Search among point defects in crystals that contain tungsten for a target substitution energy

Here, 15 point defects in crystals that contain tungsten are candidates, and the task is to find one whose substitution energy is -2.881 eV, within 0.100 eV. Substitution energy is calculated for each in turn with MACE-MPA-0 in MACE. For the candidates, earlier calculations provide the change in volume per atom listed here.

| candidate | crystal structure | defect | change in volume (%) |
|---|---|---|---|
| WMoN2 | Pmm2 | Sn-doped, cell of 32 atoms | 1.8 |
| W3MoSi8 | P2/m | As-doped, cell of 24 atoms | 0.9 |
| TaW2Si6 | C2/m | Hf-doped, cell of 27 atoms | 1.6 |
| WN | WC type | Ti-doped, cell of 36 atoms | -0.2 |
| WSi2 | P6_222 | Co-doped, cell of 27 atoms | -0.4 |
| WSBr | F-43m | V-doped, cell of 24 atoms | 0.0 |
| TaW3Si8 | P4/mmm | Nb-doped, cell of 24 atoms | 1.2 |
| TaWMo2 | Heusler | Ag-doped, cell of 32 atoms | 0.2 |
| W3Si5Ge | Imm2 | As-doped, cell of 27 atoms | 0.9 |
| Al5CoW2 | P4/mmm | Cd-doped, cell of 32 atoms | 2.1 |
| W2MoSi5Ge | Cm | In-doped, cell of 36 atoms | 0.9 |
| WB4 | Immm | Ta-doped, +1.5% biaxial strain in the (001) plane, cell of 30 atoms | 0.4 |
| Hf2W2C3 | R-3m | N-doped, cell of 28 atoms | -0.2 |
| NbWC | P4/nmm | Zr-doped, cell of 24 atoms | 1.1 |
| CoWP | Pnma | Zn-doped, cell of 24 atoms | 1.6 |

In earlier results for point defects in crystals that contain tungsten, crystals with a larger change in volume per atom mostly show a higher substitution energy, and the candidates are chosen accordingly.

1. For the first candidate, Hf-doped TaW2Si6, the result is 0.256 eV.
2. Ag-doped TaWMo2 follows, as its change in volume per atom of 0.2 % is smaller and the last result was too high. The result is 2.027 eV.
3. Contrary to the rule of thumb, the value for Ag-doped TaWMo2 is further from the target, so more than change in volume per atom matters. The search proceeds. Since the result is too high, Ti-doped WN is chosen for its smaller change in volume per atom (-0.2 %). It gives -2.906 eV.

This is within the tolerance of the target, so this crystal is the one sought.